We want to find the strain along [010] under uniaxial stress at which the volume per atom of AlGaIn2Sb4 (Pmm2) reaches 31.79 Å³, within 0.04 Å³. To answer this, we run calculations with PET-MAD-S 1.6 in UPET 0.3.1. The calculations are possible at -3, -1.5, 0, +1.5 and +3 % and at no other setting.

We start at 0 % and obtain 32.02 Å³. The current value is too high, and stretching a crystal usually gives it more volume. The next setting is therefore −3 %. It returns 31.57 Å³. A straight line through the last two runs reaches the target at about −1.5 %. The nearest available setting is −1.5 %, which gives 31.80 Å³. This meets the target of 31.79 Å³ within the tolerance, and the search finishes after three runs.